**Finding the pressure at which LaSc2SbO6 (R32) reaches a target change in volume per atom**

For LaSc2SbO6 (R32), where does the change in volume per atom hit −8.276 %, to within 0.300 %, as we vary the pressure? We find out with r2SCAN in VASP 6.6.1. Keep in mind, though, that runs are possible at 4, 8, 12 and 16 GPa and nowhere in between.

Beginning at 4 GPa, the result is −2.419 %.
The first run lay at the limit of the available settings, and its value is too high. Of the settings left, 12 GPa is taken next. The result is −6.490 %.
Drawing a straight line through the last two points puts the target near 15.5 GPa, so we go to 16 GPa, the closest available setting, and get −8.231 %.
That result is within the tolerance, and the search ends.